Using HSE06 in VASP 6.6.1, we vary the pressure for SnTe (CsCl type) until its mean nearest-neighbour distance comes to 3.287 Å, within 0.007 Å. We can run the calculations at 0, 2, 4 and 8 GPa, and at no other settings.

Starting at 0 GPa, we get 3.346 Å. Our value is too high. It is known that pressure usually brings the atoms closer together. Following that, we try 4 GPa and obtain 3.250 Å.

From the last two runs, a linear estimate places the target at about 2.5 GPa. At 2 GPa, the nearest available setting, we obtain 3.284 Å. This result is close enough to 3.287 Å, so we stop here.